Search among tantalum-doped crystals for a chosen substitution energy

This section describes a search among 9 tantalum-doped crystals for a substitution energy of -2.067 eV, within a tolerance of 0.200 eV. Each candidate was calculated in turn with PET-OMat-S as implemented in UPET.

Below, the candidates are listed together with their change in volume per atom from earlier calculations.

```json
[
  {"candidate": "Hf2SiGeO8", "crystal structure": "I-4", "defect": "Ta-doped, cell of 24 atoms", "change in volume (%)": -1.3},
  {"candidate": "Zr2SiGeO8", "crystal structure": "I-4", "defect": "Ta-doped, cell of 24 atoms", "change in volume (%)": -1.9},
  {"candidate": "Bi2SeO2", "crystal structure": "I4/mmm", "defect": "Ta-doped, cell of 25 atoms", "change in volume (%)": 4.9},
  {"candidate": "Hf2MoSiC4", "crystal structure": "P3m1", "defect": "Ta-doped, cell of 32 atoms", "change in volume (%)": -0.8},
  {"candidate": "MgTiO3", "crystal structure": "R3c", "defect": "Ta-doped, cell of 40 atoms", "change in volume (%)": 0.5},
  {"candidate": "Nb2W", "crystal structure": "P-3m1", "defect": "Ta-doped, +1% biaxial strain in the (0001) plane, cell of 27 atoms", "change in volume (%)": 0.4},
  {"candidate": "BaSn2PbO6", "crystal structure": "I-42m", "defect": "Ta-doped, cell of 30 atoms", "change in volume (%)": 0.2},
  {"candidate": "TiVSiGe", "crystal structure": "Pmm2", "defect": "Ta-doped, cell of 32 atoms", "change in volume (%)": 0.4},
  {"candidate": "Zr5Si3", "crystal structure": "P6_3/mcm", "defect": "Ta-doped, cell of 32 atoms", "change in volume (%)": -0.9}
]
```

Earlier results for tantalum-doped crystals show that those with a larger change in volume per atom mostly have a lower substitution energy. We use this to guide the choice of candidates. For the first candidate, Ta-doped Zr2SiGeO8, the calculation yields a substitution energy of 3.052 eV. This is above the target, so we turned to Ta-doped MgTiO3, whose change in volume per atom of 0.5 % is larger. Its result is 0.285 eV. The value lies above the target. A crystal with a larger change in volume per atom is therefore next: Ta-doped Bi2SeO2, whose change in volume per atom is 4.9 %. It gives -2.080 eV. The search is complete: this is the crystal being looked for.